The question here is which of 16 crystals of four elements has a band gap of 1.8 eV to within 0.2 eV. We calculate the band gap candidate by candidate with HSE06, using VASP 6.6.1. All structures were taken from an earlier relaxation with PBE.

The mean atomic mass is already known for every candidate and is listed below.

| candidate | mean atomic mass (u) |
|---|---|
| SrZr3Pb2O9 (P4/mmm) | 61 |
| LiCu2SbI6 (P4/m) | 102 |
| CuAg3SO (R3m) | 73 |
| Au3Bi2PS6 (P-3m1) | 103 |
| LuYSi2O7 (C2) | 39 |
| BaSrZr2Te6 (P-6m2) | 117 |
| Cs2GePbI6 (P4/mmm) | 131 |
| BaNb2Bi2O11 (R-3m) | 57 |
| CsRbSnCl6 (F-43m) | 61 |
| MgPbTeSe (R3m) | 110 |
| HgPbTeS (P3m1) | 142 |
| Ga2In2SbAs3 (R3m) | 89 |
| AlInCu2O4 (P2/m) | 42 |
| GaInAsN (Pmm2) | 68 |
| K2Au2I3F3 (Fmm2) | 91 |
| YScGaN3 (P3m1) | 41 |

We are guided by earlier results for crystals of four elements, in which a higher mean atomic mass mostly came with a smaller band gap.

For Ga2In2SbAs3, the first candidate, we obtain 0.0 eV.

Being below the target, this calls for a candidate with a lower mean atomic mass. BaNb2Bi2O11, at 57 u, gives 2.2 eV.

Since the value is too high, the next candidate should have a higher mean atomic mass. We chose SrZr3Pb2O9, with 61 u, and found 3.9 eV.

Against expectation, the value for SrZr3Pb2O9 moved away from the target, so the mean atomic mass is only part of the picture. We continue nonetheless. To bring the result down, we pick a crystal with a higher mean atomic mass, namely CuAg3SO (73 u), and obtain 1.8 eV.

This is within the tolerance of the target value, so this crystal is the one we were looking for, found after four runs.